The question here is which biaxial strain in its plane gives BiSbSe3 (single layer) a band gap of 0.46 eV, within 0.02 eV. We calculate the band gap with PBE, using GPAW. The calculations are possible at 0, +1.2, +2.4 and +4.8 % and at no other setting.

We start at +4.8 % and obtain 0.28 eV.

I start at one end of the range, and the result falls short. This leaves settings on one side only. With +2.4 %, the value becomes 0.45 eV. The search stops here, with two runs in total, because this value matches 0.46 eV closely enough.